Which pressure gives Zr2HfO6 (P-3m1) a minimum direct gap of 4.201 eV, within 0.007 eV? This is determined with r2SCAN in VASP 6.6.1. The structures used here were relaxed with PBE in advance. Runs are possible only at the following settings: 0, 2.5, 5, 7.5 and 10 GPa.

Starting at 0 GPa gives 4.166 eV. Because the first run, at the end of the range, already came out too low, the search moves to the remaining side and continues with 5 GPa: 4.240 eV. Taking the last two runs as a straight line, the target falls at about 2.4 GPa. The closest setting available, 2.5 GPa, yields 4.204 eV. This meets the target within the tolerance. The search ends after three runs.